We seek the strain along [001] under uniaxial stress for which the calculated uniaxial stress of ZrTi3O8 (C222) equals −2.13 GPa within 0.40 GPa. All runs use PBEsol in VASP 6.6.1. The setting can take only the values -3, -1.5, +1.5 and +3 %, and each run uses one of these.

The search starts at +1.5 %. The result there is 2.26 GPa.

The value so far is too high. Since more stretching needs more tensile stress, the next setting is −1.5 %, which gives −2.20 GPa. Since this value is within the tolerance, no further run is needed. In total, the search took two runs.